Runs in VASP 6.6.1 with r2SCAN are used to find the biaxial strain in the (010) plane at which the in-plane stress of Si2GeSnO8 (C2) comes to -0.84 GPa, to within 0.08 GPa. Runs are possible only at -2, -1, +1 and +2 %.

The first run, at +1 %, gives 0.39 GPa. -1 % is tried next because the value so far is too high and more stretching needs more tensile stress. The result is -0.37 GPa.

On a linear estimate the target lies at about -2.2 %. The nearest setting that can be used is -2 %. It gives -0.79 GPa. This is close enough, and the search ends.